The target is a substitution energy of 3.473 eV, with a tolerance of 0.200 eV. There are 9 silicon-doped crystals that contain carbon to choose from. We calculate them one at a time, with PBE in VASP. For each candidate, the distance to the site's neighbours has been calculated before. These values are collected below.

| candidate | crystal structure | defect | mean distance to neighbours (Å) |
|---|---|---|---|
| TiNb2C3 | Immm | Si-doped, cell of 30 atoms | 2.41 |
| Ge7C | P-43m | Si-doped, cell of 32 atoms | 2.49 |
| ScTaC2 | R-3m | Si-doped, cell of 28 atoms | 2.46 |
| HfC | rock salt | Si-doped, cell of 54 atoms | 2.48 |
| Ti3AlC2 | P6_3/mmc | Si-doped, cell of 48 atoms | 2.33 |
| C | diamond | Si-doped, cell of 54 atoms | 1.73 |
| HfTa2AlC2 | P-6m2 | Si-doped, cell of 36 atoms | 2.99 |
| GeC7 | P-43m | Si-doped, cell of 64 atoms | 1.77 |
| Hf3Nb3Al2C4 | P-3m1 | Si-doped, cell of 36 atoms | 2.44 |

The distance to the site's neighbours is a good guide here. For silicon-doped crystals that contain carbon, earlier results show that a larger distance to the site's neighbours mostly means a lower substitution energy. We choose candidates with this in mind. We start with Si-doped HfC. The calculation gives 3.061 eV. The value lies below the target. The next candidate should have a smaller distance to the site's neighbours. Si-doped TiNb2C3 has 2.41 Å, and it gives 2.954 eV. With Si-doped TiNb2C3, we got further from the target. The rule of thumb did not work here. Other things besides the distance to the site's neighbours matter. The search goes on. To bring the value up, the next candidate needed a smaller distance to the site's neighbours, so I took Si-doped Ti3AlC2 (2.33 Å), which gave 3.502 eV. Here we have found the crystal we were looking for. No more candidates need checking.